**SiO2 (C2/c): search over biaxial strain in the (001) plane for a target band gap**

Aim of this series: the biaxial strain in the (001) plane giving SiO2 (C2/c) a band gap of 7.639 eV within 0.010 eV, found from runs with HSE06@PBE in GPAW 26.7.0. Structures used here came from an earlier relaxation with r2SCAN. We could run the calculations at 0, +0.75, +1.5 and +2.25 %, and at no other settings.

The first run, at 0 %, gave 7.701 eV. The first run had used a setting at one end of the range, and its result was too high. Only settings on one side were left, so +1.5 % came next. It gave 7.556 eV. A straight line through the last two runs reached the target at about +0.64 %. The nearest available setting was +0.75 %, which gave 7.632 eV. The search ended here, since the result was inside the tolerance. Total: three runs.

The full list of runs, in order of execution, is given below.

```
strain (%)  band gap (eV)
0                   7.701
1.5                 7.556
0.75                7.632
```